We look for a crystal with an ionisation energy of 4.73 eV, allowing 0.06 eV. There are 11 candidates, all films with (110) faces that contain selenium. The calculations use PBE in Quantum ESPRESSO, one candidate at a time.

Earlier calculations give the mean nearest-neighbour distance of each candidate. The table lists them.

<table>
<tr><th>candidate</th><th>crystal structure</th><th>film</th><th>mean nearest-neighbour distance (Å)</th></tr>
<tr><td>Hg3Te2Se(110)</td><td>–</td><td>14 Å, Se at the surface</td><td>2.77</td></tr>
<tr><td>GeSnSe2(110)</td><td>Cmc2_1</td><td>12.5 Å</td><td>2.64</td></tr>
<tr><td>Cd5Te3Se2(110)</td><td>–</td><td>12 Å, Se at the surface</td><td>2.74</td></tr>
<tr><td>CaSe(110)</td><td>rock salt</td><td>8.4 Å</td><td>2.86</td></tr>
<tr><td>Na2Se(110)</td><td>antifluorite</td><td>4.8 Å</td><td>2.86</td></tr>
<tr><td>HgSe(110)</td><td>zinc blende</td><td>11.1 Å</td><td>2.66</td></tr>
<tr><td>KAg3Se2(110)</td><td>C2/m</td><td>4.2 Å</td><td>2.62</td></tr>
<tr><td>Pb6SeS5(110)</td><td>P2/m</td><td>3.7 Å</td><td>2.65</td></tr>
<tr><td>Si5Se2S8(110)</td><td>–</td><td>10 Å, Se at the surface</td><td>2.13</td></tr>
<tr><td>InCuSe2(110)</td><td>I-42d</td><td>4.2 Å</td><td>2.46</td></tr>
<tr><td>Li3PSe2S2(110)</td><td>Fmm2</td><td>11.6 Å</td><td>2.25</td></tr>
</table>

The rule for films with (110) faces that contain selenium is simple. A larger mean nearest-neighbour distance mostly comes with a lower ionisation energy. So mean nearest-neighbour distance guides the search. Start with Pb6SeS5(110). The result is 4.36 eV. That is too low. So a crystal with a smaller mean nearest-neighbour distance is next: InCuSe2(110), with 2.46 Å. It gives 5.25 eV. From the last two results, a straight line points to a mean nearest-neighbour distance near 2.57 Å. KAg3Se2(110) is nearest among the rest, at 2.62 Å. It gives 4.75 eV. This crystal fits. The search stops here.